### A screen of crystals that contain antimony by minimum direct gap

The aim is to find, among 11 crystals that contain antimony, a crystal with a minimum direct gap of 0.83 eV within 0.06 eV. Candidates are calculated one after another with PBEsol in Quantum ESPRESSO 7.5.

The table lists the formation energy of each candidate, taken from earlier calculations.

| candidate | formation energy (eV/atom) |
|---|---|
| AlGa6Sb7 (Imm2) | -0.121 |
| Al5GaSb6 (P3m1) | -0.116 |
| Ba2TaSbO6 (R-3) | -2.591 |
| LiLaSb2O7 (I-4m2) | -1.940 |
| Al3Sb2P (Imm2) | -0.241 |
| Al3Ga3InSb7 (Cm) | -0.111 |
| Al3GaSb3As (Cm) | -0.171 |
| NaLiSb2F12 (R-3m) | -2.490 |
| Al2InSb2As (P3m1) | -0.164 |
| Ga3SbAsP (Imm2) | -0.234 |
| AuW2SbO8 (P2) | -1.621 |

Among crystals that contain antimony, a higher formation energy mostly goes with a smaller minimum direct gap, according to earlier results. The search uses this to choose the next candidate.

1. The first candidate is Ga3SbAsP, and its minimum direct gap comes out as 0.26 eV.
2. This is too low, so a crystal with a lower formation energy is tried next: Al3Sb2P, whose formation energy is -0.241 eV/atom. It gives 0.80 eV.

With this result, the search has found its crystal after two runs.